Among 13 crystals that contain cadmium, which one has a minimum direct gap of 0.9 eV, within 0.1 eV? I find out with LDA calculations in Quantum ESPRESSO 7.5, one crystal at a time. The crystal structures come from an earlier relaxation with r2SCAN. I list the known mean atomic mass for each candidate here.

```json
[
  {"candidate": "Cd4Te3Se", "structure": "I-42m", "mean atomic mass (u)": 114},
  {"candidate": "CdTiO3", "structure": "R-3", "mean atomic mass (u)": 42},
  {"candidate": "Ga4CdAs4S", "structure": "R3m", "mean atomic mass (u)": 72},
  {"candidate": "Cd2SeS", "structure": "I-42d", "mean atomic mass (u)": 84},
  {"candidate": "MgAl2Ga2CdO8", "structure": "Imm2", "mean atomic mass (u)": 33},
  {"candidate": "Cd5SeS4", "structure": "Imm2", "mean atomic mass (u)": 77},
  {"candidate": "ZnCdTe2", "structure": "P3m1", "mean atomic mass (u)": 108},
  {"candidate": "ZnCd3Te2Se2", "structure": "Amm2", "mean atomic mass (u)": 102},
  {"candidate": "ZnCd3Te3Se", "structure": "R3m", "mean atomic mass (u)": 108},
  {"candidate": "MgCdO2", "structure": "Pmmn", "mean atomic mass (u)": 42},
  {"candidate": "CdSe", "structure": "zinc blende", "mean atomic mass (u)": 96},
  {"candidate": "La2CdS4", "structure": "spinel", "mean atomic mass (u)": 74},
  {"candidate": "HfCd4SnO8", "structure": "P2/m", "mean atomic mass (u)": 62}
]
```

To pick candidates, I rely on what earlier results show for crystals that contain cadmium: those with a higher mean atomic mass mostly have a smaller minimum direct gap.

The first candidate is Cd5SeS4, and its minimum direct gap comes out as 0.6 eV. This is too low, so I take a crystal with a lower mean atomic mass next: Ga4CdAs4S, whose mean atomic mass is 72 u. It gives 0.2 eV. This does not follow the rule of thumb: the result for Ga4CdAs4S is further from the target. So mean atomic mass is not everything, and the search goes on. Since the value is too low, I move to HfCd4SnO8, whose mean atomic mass is lower at 62 u. The result is 0.9 eV. It matches the target of 0.9 eV within the tolerance, so this is the crystal I was looking for.